# Matching a wanted density of states near the Fermi level within a set of crystals with the half-Heusler structure

We want to find, among 11 crystals with the half-Heusler structure, a crystal whose density of states near the Fermi level is 0.8 states/eV per atom, allowing 0.1 states/eV per atom. The density of states near the Fermi level is calculated for one candidate after another with LDA in Quantum ESPRESSO. Earlier calculations give the volume per atom of each candidate, as listed below.

```
candidate  volume per atom (Å³)
MgCuSb                   18.819
NiIrSi                   13.502
MgAgSb                   21.860
VRuSi                    14.773
ScAgSn                   21.242
MgAuSb                   21.779
MgPtSb                   20.062
NbCoSb                   16.751
PdPtSi                   14.829
CoWSi                    13.592
NiPtSi                   13.885
```

In earlier results for crystals with the half-Heusler structure, the volume per atom and the density of states near the Fermi level mostly move in opposite directions: a larger volume per atom tends to come with a lower density of states near the Fermi level. This informs which candidate we take.

The first candidate is PdPtSi, and its density of states near the Fermi level comes out as 0.4 states/eV per atom.

Too low. The next candidate, NiIrSi, has a smaller volume per atom of 13.502 Å³ and gives 0.8 states/eV per atom.

The search is complete after two runs, since this crystal meets the requirement.